# Finding the biaxial strain in the (001) plane that gives GeO2 (rutile) a chosen minimum direct gap

In this part I wanted to find out at which biaxial strain in the (001) plane the minimum direct gap of GeO2 (rutile) reaches 3.60 eV, within 0.01 eV. To answer this I ran calculations with G0W0@PBEsol in VASP 6.6.1. For the geometry of each crystal I used structures relaxed earlier with PBEsol. Runs were possible only at -1, -0.5, 0, +0.5 and +1 %, so I had to choose from these values.

I began with a run at +1 %, which gave 3.54 eV.

I began with the extreme setting, but the value it gave was too low. All remaining settings lay on one side of it. With +0.5 % I obtained 3.60 eV.

Since this lies within the tolerance, I took it as the final result and stopped.